Calculations with PET-MAD-S 1.6 in UPET 0.3.1 are used to find out which share of Zn replaced by Mg brings the volume per atom of ZnSiN2 (Pna2_1) to 10.267 Å³, to within 0.020 Å³. Only a fixed set of settings is available for the runs, namely 0, 25, 50, 75 and 100 %.

At 75 %, the first calculation gives 10.529 Å³.
This is too high, and one run alone does not show which way to go, so a second run is made at 25 %. It gives 10.363 Å³.
The change went the right way without reaching the target. Going further, to 0 %, gives 10.279 Å³.
This result is close enough to the target of 10.267 Å³, and the search stops after three runs.